In this exercise we look among 11 crystals that contain selenium for one with an effective electron mass of 0.374 mₑ, within 0.020 mₑ. The effective electron mass is calculated for one candidate at a time with TPSS in VASP. Before these calculations, all structures were relaxed with a different method, PBE+D3(BJ). The following table shows the band gap for each candidate, as obtained in earlier calculations.

| candidate | structure | band gap (eV) |
|---|---|---|
| BiSb3Te2Se4 | Pm | 0.319 |
| WSeS | P6_3mc | 0.796 |
| MoSe2 | R3m | 0.707 |
| GaInSe2 | R3m | 0.481 |
| Ga3InSe2S2 | P3m1 | 1.091 |
| BiSbTeSe2 | R-3m | 0.382 |
| Al2TeSe | R3m | 0.992 |
| MoSeS | P6_3mc | 0.665 |
| BiSbTeSe2 | R3m | 0.413 |
| In4Se3S | P3m1 | 0.536 |
| Al4Se3S | P3m1 | 1.327 |

Earlier results for crystals that contain selenium show that those with a larger band gap mostly have a larger effective electron mass, and we use this to guide the choice of candidates.

Our first choice is In4Se3S. Its effective electron mass is 0.096 mₑ. Because the value is below the target, we look for a larger band gap and take Al2TeSe (0.992 eV). Its result is 0.377 mₑ. This matches the target of 0.374 mₑ, so the search stops after two runs.